Tuning the in-plane stress of MgGaInO4 (R3m) by biaxial strain in the (0001) plane

The task is to find the biaxial strain in the (0001) plane for which the in-plane stress of MgGaInO4 (R3m) equals 2.13 GPa, allowing 0.40 GPa. Runs are done with revTPSS in VASP. We are restricted to -1.6, -0.8, +0.8 and +1.6 %. Any other setting cannot be run.

At -1.6 % the result is -4.60 GPa. -0.8 % next, because the value is too low and more stretching needs more tensile stress. Result: -2.17 GPa. The last two runs, joined by a straight line, meet the target at roughly +0.62 %. Using +0.8 %, the nearest available, gives 2.07 GPa. Inside the tolerance, so search finished. Total: three runs.

All runs described above are listed below in the order in which they were made.

```
strain (%),in-plane stress (GPa)
-1.6,-4.60
-0.8,-2.17
0.8,2.07
```